### Determination of the biaxial strain in the (010) plane at which LuSbPNF2 (Pm) attains a target density

For LuSbPNF2 (Pm), the biaxial strain in the (010) plane giving a density of 5.665 g/cm³, with a tolerance of 0.010 g/cm³, was searched for. The calculations were carried out at the PBE level using VASP 6.6.1. Only the settings 0, +0.8, +1.6 and +2.4 % can be used for the runs.

The search was started at +2.4 %. The result was 5.530 g/cm³. A value that is too low has been obtained up to this point. Since stretching a crystal usually lowers its density, the setting +1.6 % is selected next, and the result is 5.600 g/cm³. A straight line through the last two runs reaches the target at about +0.86 %. The nearest available setting, +0.8 %, was used next and gave 5.671 g/cm³. The tolerance is met, and the search is concluded with three runs in total.